The task is to find the biaxial strain in the (100) plane at which HfPtS4 (P2/m) has a density of 6.97 g/cm³, within 0.01 g/cm³. For this, calculations are made with PBE+D3(BJ) in GPAW 26.7.0. For this question, the settings at which runs can be carried out are -0.75, 0, +0.75 and +1.5 %, and no others.

To begin with, a calculation is made at +0.75 %. It gives 6.95 g/cm³. A value that is too low has been obtained. As stretching a crystal usually lowers its density, the next run is made at -0.75 %. This run yields 7.07 g/cm³. The target lies between the results at -0.75 % and +0.75 %, so the next run is made at 0 %, between the two. It gives 7.01 g/cm³. For the target of 6.97 g/cm³, the two neighbouring settings 0 % and +0.75 % bracket the value, but each misses it by more than the tolerance. The closest result is therefore taken: 6.95 g/cm³, obtained with +0.75 %. A linear estimate places the target at about +0.50 %.

For reference, every run made so far is given below, in order.

| strain (%) | density (g/cm³) |
|---|---|
| 0.75 | 6.95 |
| -0.75 | 7.07 |
| 0 | 7.01 |